Target band gap of In2SiGeO7 (Cm) and the corresponding biaxial strain in the (001) plane

A band gap of 2.507 eV, within 0.005 eV, was sought for In2SiGeO7 (Cm) by varying the biaxial strain in the (001) plane. All runs were performed with PBEsol in VASP. The settings available for the runs are limited to -3, -2, -1 and 0 %.

The calculation at 0 %, the first of the series, gave 2.416 eV. With the first run placed at the end of the range and its value found to be too low, the settings on one side were excluded. The calculation at -2 % followed and gave 2.483 eV.

According to a straight line through the two latest results, the target lies at about -2.7 %. At -3 %, the nearest possible setting, 2.510 eV was obtained. With this, the target was reached to within the tolerance after three runs in total.

All runs are summarized below in chronological order.

```
strain (%)  band gap (eV)
0                   2.416
-2                  2.483
-3                  2.510
```